The search asks which of 15 crystals with the zinc-blende structure has a density of 5.92 g/cm³, within 0.20 g/cm³. The density is calculated with PET-MAD-S 1.6 in UPET, one candidate at a time.

The known mean atomic masses of the candidates are given in the table that follows.

```
candidate  mean atomic mass (u)
MgS                          28
NaF                          21
CuTe                         96
PbSe                        143
GeSn                         96
MoC                          54
InTe                        121
CdAs                         94
CuSe                         71
AlSb                         74
SiC                          20
HfC                          95
GaP                          50
CdTe                        120
InSb                        118
```

Among crystals with the zinc-blende structure, earlier results indicate that a higher mean atomic mass mostly goes with a higher density, so the search was steered by the mean atomic mass of each candidate. A first calculation, for GeSn, returns 5.46 g/cm³. The value falls short, so InSb is calculated next, as its mean atomic mass of 118 u is higher. This gives 5.62 g/cm³. Since the value lies below the target, the search moves to a higher mean atomic mass and takes InTe (121 u), which yields 4.86 g/cm³. With InTe, the result moved the wrong way despite the rule of thumb, so other factors besides the mean atomic mass play a part. The search is continued. Being below the target, this calls for a higher mean atomic mass. The next candidate is therefore PbSe, whose mean atomic mass of 143 u leads to 5.97 g/cm³. With this the search ended, since this crystal meets the target of 5.92 g/cm³, after four runs in total.